In this exercise, we search 14 crystals that contain sulfur for one with a volume per atom of 25.482 Å³, to within 0.400 Å³. Each candidate is calculated separately with optB88-vdW in SIESTA.

The table below lists the mean atomic mass of each candidate, which is already known.

```
candidate           mean atomic mass (u)
LiLu4GaS8 (F-43m)                   73.8
SnS (Imm2)                          75.4
Mg5TeSe2S2 (I-4m2)                  47.1
AlBiS3 (R3c)                        66.4
Sb4SeS (P-3m1)                      99.7
Mg5Se2S3 (R3m)                      37.6
RbKS3 (Cmc2_1)                      44.1
Hg3TeS2 (P3m1)                     132.2
NaTiS2 (R-3m)                       33.7
VCu3Se3S (R3m)                      63.8
Zn2SeS (F-43m)                      60.4
Zn4Se3S (Pmm2)                      66.3
Be2SeS (P-4m2)                      32.3
Ge2SeS (Pmn2_1)                     64.1
```

To choose the next candidate, we use a trend seen in earlier results for crystals that contain sulfur: those with a higher mean atomic mass mostly have a larger volume per atom.

First we calculate Ge2SeS and obtain 23.756 Å³. We need a higher result, which points to a higher mean atomic mass. SnS, with 75.4 u, gives 25.713 Å³. The result is within the tolerance, and this crystal is the one the search was after.